The target is a mean nearest-neighbour distance of 2.5231 Å, within 0.0200 Å. The candidates are 11 crystals that contain titanium. Each is calculated in turn with LDA in SIESTA 5.4.2. The following table shows the mean atomic mass for each candidate. These values are known in advance.

```
candidate,structure,mean atomic mass (u)
HfTiSe4,Cmmm,90.4
TiAl3Ru2,Pmmm,55.2
HfTi3Si3Ge,Pm,59.9
HfTi2NiSi4,Pm,55.7
TiV2Si6,C222,35.4
TiW4,C2/m,156.6
CaTi2PbO6,I-42m,43.9
BaTiO3,Amm2,46.6
TiSnTe4,P3m1,112.8
TiSn3Se4S4,C2/m,70.7
HfTi2N3,C2/c,52.7
```

For crystals that contain titanium, mean atomic masses and mean nearest-neighbour distances mostly rise together in earlier results. So a higher mean atomic mass points to a larger mean nearest-neighbour distance. The choice follows this rule.

The first calculation is for TiSnTe4. It yields 2.8472 Å. The result lies above the target. So we move to a lower mean atomic mass. TiSn3Se4S4, with 70.7 u, gives 2.5418 Å. This crystal fits. The search is complete after two runs.